Below, the biaxial strain in the (0001) plane is varied for Si5Ge (P3m1) until its in-plane stress lies within 0.4 GPa of 4.1 GPa. The calculations were done in LAMMPS with Tersoff. Results can be looked up for the settings -2, -1, +1 and +2 %, but not for any intermediate setting.

The first run, at -1 %, gives -2.1 GPa. Given that the value is too low and that more stretching needs more tensile stress, the appropriate next setting is +1 %. It yields 2.0 GPa. A straight line through the last two runs reaches the target at about +2.0 %. The nearest setting available is +2 %, which gives 4.0 GPa. This is within the tolerance, so the search stops here.

Here are all the runs from this section, in the order they were made.

| strain (%) | in-plane stress (GPa) |
|---|---|
| -1 | -2.1 |
| 1 | 2.0 |
| 2 | 4.0 |